The question here is at which biaxial strain in the (100) plane the strain normal to the plane of TiTaGe2 (Pmm2) reaches -1.2 %, within 0.3 %. I answer it with calculations using MACE-MPA-0 in MACE 0.3.16. The calculations can be set up at -2, -1, +1 and +2 %, and at no other settings.

The first run, at +2 %, gives -2.3 %. So far the result is too low. It is known that a crystal that is stretched in a plane usually gets thinner across it. That points to +1 % as the next setting, and it gives -1.3 %. With this result inside the tolerance, the search is complete after two runs.